**A search over crystals that contain aluminium for a given formation energy**

We search 12 crystals that contain aluminium for one whose formation energy equals -0.6144 eV/atom within 0.0500 eV/atom. Each candidate requires a calculation with PBE, carried out in CP2K.

The table below lists the candidates together with their mean atomic mass, which is already known.

| candidate | structure | mean atomic mass (u) |
|---|---|---|
| Sc2AlInN4 | I4/mmm | 35.97 |
| Al2CuAg | Heusler | 56.34 |
| AlGaCoRu | P4mm | 64.18 |
| ZrAl2Ge | Pmm2 | 54.45 |
| Al3In3As2P4 | Cm | 58.26 |
| Sc2Al3InN6 | C2/m | 30.81 |
| Y2ScAlN4 | P-42m | 38.22 |
| ScAl2P3 | P-6m2 | 31.97 |
| Ga3AlN4 | P3m1 | 36.52 |
| LuScAl2O6 | P3m1 | 36.99 |
| AlIn4As2N3 | R3m | 67.81 |
| Al3NiRu | I4mm | 48.14 |

Among crystals that contain aluminium, a higher mean atomic mass has mostly been found together with a higher formation energy in earlier results. The search makes use of this. Starting with Al2CuAg, the formation energy is found to be -0.0024 eV/atom. Too high. We move to a lower mean atomic mass and take Al3NiRu, whose mean atomic mass is 48.14 u. The result is -0.6011 eV/atom. The result falls within the tolerance, and the search among the crystals stops here after two runs.